## The volume per atom of crystals that contain oxygen and a search for a set value

The task is to find, among 15 crystals that contain oxygen, a crystal whose volume per atom is 12.5 Å³ within 0.2 Å³. Each candidate is calculated in turn with rigid-ion Morse, using LAMMPS 22 Jul 2025. Each candidate comes with its mean atomic mass, which is already known:

| candidate | structure | mean atomic mass (u) |
|---|---|---|
| MnCoO2 | R-3m | 36.5 |
| TiGeO4 | Cmmm | 30.7 |
| Ba2CaTi3O9 | P4/mmm | 40.2 |
| BaFe2SnO6 | P4/mmm | 46.4 |
| Sr4ZrTi3O12 | Pmmm | 38.9 |
| MgCr2O4 | Cmcm | 27.5 |
| Ge3SnO8 | Cmmm | 38.7 |
| Ti3GeO8 | Pmmm | 28.7 |
| MgZn4O5 | I4/mmm | 36.6 |
| SrCaZr2O6 | Amm2 | 40.6 |
| Mg7ZnO8 | P2/m | 22.7 |
| Mg4ZnNi3O8 | P-6m2 | 29.2 |
| SnSiO4 | I-4m2 | 35.1 |
| Ba3Ti2SnO9 | P4/mmm | 51.4 |
| ZnSiO3 | R3m | 28.3 |

For crystals that contain oxygen, earlier results link mean atomic mass and volume per atom: where the mean atomic mass is higher, the volume per atom is mostly larger. This trend guides the choice.

The calculation for Ba3Ti2SnO9, the first candidate, gives 13.2 Å³.

Above the target: the next choice is SrCaZr2O6, with a lower mean atomic mass of 40.6 u, giving 14.3 Å³.

For SrCaZr2O6, the result lies further from the target than before. This shows that the mean atomic mass does not determine everything. Since the value exceeds the target, we turn to a crystal with a lower mean atomic mass, TiGeO4 (30.7 u). Its result is 9.9 Å³.

Linear estimate for the mean atomic mass: about 36.5 u. The nearest remaining candidate, MnCoO2 at 36.5 u, gives 10.2 Å³.

Below the target: the next choice is Ba2CaTi3O9, with a higher mean atomic mass of 40.2 u, giving 12.4 Å³.

This is the crystal sought. It was found after five runs.